This search goes through 9 crystals that contain tellurium looking for a minimum direct gap of 2.337 eV (tolerance 0.080 eV). Each candidate is calculated on its own, using PBEsol in FLEUR MaX-R8.1. All geometries had been relaxed with r2SCAN before this step.

For guidance, the mean atomic mass of each candidate, already known:

| candidate | structure | mean atomic mass (u) |
|---|---|---|
| Ge3Te2Se | C2/m | 92.01 |
| GaIn3Te2Se2 | C2 | 103.42 |
| Ge6Te3Se2S | C2/m | 84.05 |
| ZnCd2Te3 | P3m1 | 112.17 |
| MgTe | P4_2/mnm | 75.95 |
| MgTe | R3m | 75.95 |
| NaLiY2Te4 | Cm | 89.77 |
| ZnCdTe2 | P3m1 | 108.25 |
| ZnBeTe2 | P3m1 | 82.40 |

For crystals that contain tellurium, past results show mean atomic mass and minimum direct gap mostly moving in opposite directions: a higher mean atomic mass, a smaller minimum direct gap. That steers the search.

First candidate: ZnCd2Te3, with a minimum direct gap of 0.571 eV. Below target. Next is Ge6Te3Se2S, with a lower mean atomic mass (84.05 u). Result: 0.176 eV. That went the wrong way for Ge6Te3Se2S. Mean atomic mass clearly isn't the whole story, but the search goes on. To bring the result up, a candidate with a lower mean atomic mass is needed. The next calculation is for MgTe (P4_2/mnm), with a mean atomic mass of 75.95 u, and gives 2.293 eV. So this crystal is the one the search was after. Done after three runs.